Finding the right pressure for a target lattice parameter a of CrMoB8 (C2/m)

We want to find the pressure at which CrMoB8 (C2/m) has a lattice parameter a of 7.475 Å, to within 0.003 Å. The calculations use PET-OMat-S in UPET 0.3.1. Keep in mind that the runs are limited to 0, 3, 6 and 9 GPa.

Starting at 6 GPa, we obtain 7.427 Å. We are too low at the moment. Recall that pressure usually shortens the lattice parameters. Following that, we try 0 GPa next, which gives 7.474 Å. That is within the tolerance, so the search ends here after two runs.